Which thickness of a film with (10-10) faces brings the mean nearest-neighbour distance of MoN (P6_3/mmc) to 2.115 Å? We accept results within 0.002 Å. Each run is done with the unnamed code at the PBEsol level. Only the settings 4.9, 7.4, 9.8 and 12.3 Å are available for runs.

The first run, at 4.9 Å, gives 2.070 Å. Run one sat at the edge of the available settings. The value it gave was too low. So the search can only move one way from here. Next up is 7.4 Å, which gives 2.104 Å. Not far enough yet. Continuing in the same direction, we try 12.3 Å. This gives 2.116 Å. This matches 2.115 Å within the tolerance. No further runs are needed.